Worked problem: a target band gap among films that contain indium

From 11 films that contain indium, find one with a band gap of 0.43 eV, to within 0.06 eV. Candidates are calculated singly with LDA in VASP 6.6.1. Known mean nearest-neighbour distances of the candidates, from earlier calculations, are listed below.

\begin{tabular}{lrrr}
\hline
candidate & crystal structure & film & mean nearest-neighbour distance (Å) \\
\hline
InBP2(11-20) & R3m & 3.6 Å & 2.022 \\
Al5In2(100) & C2/m & 8.9 Å & 2.806 \\
InGaZnO4(11-20) & R3m & 6.6 Å & 1.918 \\
GaInSbAs(11-20) & P3m1 & 8.5 Å & 2.532 \\
Al2InSb2As(100) & I-4m2 & 8.6 Å & 2.573 \\
In5Sb3As2(110) & – & 11 Å, As at the surface & 2.705 \\
In5SbAs2P2(100) & I-4m2 & 4.3 Å & 2.532 \\
InPd2As(100) & Pmn2\_1 & 3.5 Å & 2.480 \\
LuIn3(111) & Cu3Au type & 10.3 Å & 3.103 \\
AgInTe2(110) & I-42d & 4.5 Å & 2.683 \\
In3SbAs2(010) & – & 9 Å, As at the surface & 2.826 \\
\hline
\end{tabular}

Among films that contain indium, a larger mean nearest-neighbour distance has mostly gone with a smaller band gap in earlier results, so the search uses this as a guide.

First comes In3SbAs2(010). Its band gap is 0.00 eV. Below the target: a smaller mean nearest-neighbour distance is needed, and GaInSbAs(11-20), at 2.532 Å, gives 0.95 eV. A straight line through the last two results puts the target at a mean nearest-neighbour distance of about 2.693 Å. Of the crystals left, AgInTe2(110) comes nearest (2.683 Å) and gives 1.53 eV. Against the rule of thumb, AgInTe2(110) moved the value away from the target. The mean nearest-neighbour distance alone does not decide, and the search goes on. To bring the value down, Al5In2(100) is taken next, since its mean nearest-neighbour distance is larger (2.806 Å). The result is 0.00 eV. The straight line through the last two points meets the target at a mean nearest-neighbour distance near 2.771 Å. The candidate closest to this is In5Sb3As2(110) (2.705 Å): 0.44 eV. This is the crystal that was looked for, so the search ends here.